For LaZrBr2 (single layer), I look for the biaxial strain in its plane at which the mean nearest-neighbour distance comes to 2.9347 Å, within 0.0010 Å, using PET-OMat-S in UPET 0.3.1. The available runs cover 0, +1.2, +2.4 and +3.6 %, with nothing in between.

The first result, at 0 %, is 2.9292 Å.

The value so far is too low. Since stretching a crystal usually moves its atoms apart, I move to +1.2 %, which gives 2.9352 Å. That is within the tolerance, and the search stops here.